## Finding the pressure that gives Zr4As4C (I4/mmm) a set volume per atom

At which pressure would the volume per atom of Zr4As4C (I4/mmm) come to 25.61 Å³, within 0.03 Å³? We answered this with PBEsol runs in Quantum ESPRESSO. The available runs covered 0, 0.5, 1 and 2 GPa and no other settings.

At 0 GPa, the first result was 25.76 Å³. 0.5 GPa came next and gave 25.61 Å³. It was chosen because the value had been too high and pressure lowers the volume per atom. This was within the tolerance, and the search ended after two runs.